**Finding the pressure that gives BaCaCl2F2 (R-3m) a chosen lattice parameter a**

For BaCaCl2F2 (R-3m), a lattice parameter a of 4.08 Å is targeted, with a tolerance of 0.01 Å. The pressure is varied, and each setting is calculated with PBE in VASP. Only the settings 0, 1, 2 and 4 GPa are accessible in the calculations.

At 1 GPa, the result is 4.17 Å.

The value obtained so far was too high. It is known that pressure usually shortens the lattice parameters. The next run therefore used 4 GPa, on the side this points to. It gave 4.08 Å. With this result, the target of 4.08 Å is met within the tolerance. The search is complete.